The task is to find the pressure that brings the change in volume per atom of La2ScAlO6 (P4/mmm) to -3.88 %. A deviation of up to 0.10 % is accepted. We use CHGNet 0.3.0 in the chgnet package. Only the settings 2, 4, 6 and 8 GPa are available for runs.

We start at 4 GPa. The result is -2.14 %.
This is too high. One run does not show which way to go. So a second run is made at 6 GPa. It gives -3.02 %.
A straight line through the last two runs reaches the target at about 8.0 GPa. The nearest available setting is 8 GPa. It gives -3.95 %.
The target of -3.88 % is reached at 8 GPa, with -3.95 %.

The following table gives every run, in the order of calculation.

```
pressure (GPa),change in volume (%)
4,-2.14
6,-3.02
8,-3.95
```